This section locates, by PBEsol calculations in VASP, the biaxial strain in the (10-10) plane for which the density of Cd4Hg4Te7Se (P3m1) equals 6.701 g/cm³ within 0.008 g/cm³. Calculations are available only at 0, +0.8, +1.6 and +2.4 %.

At 0 %, the first calculation yields 6.850 g/cm³. The value so far is too high. Since stretching a crystal usually lowers its density, the next run used +0.8 %, which gave 6.802 g/cm³.

From the last two runs, a linear estimate puts the target at about +2.48 %. The closest available setting is +2.4 %, which gives 6.698 g/cm³. This value falls within the tolerance, and no further runs are needed.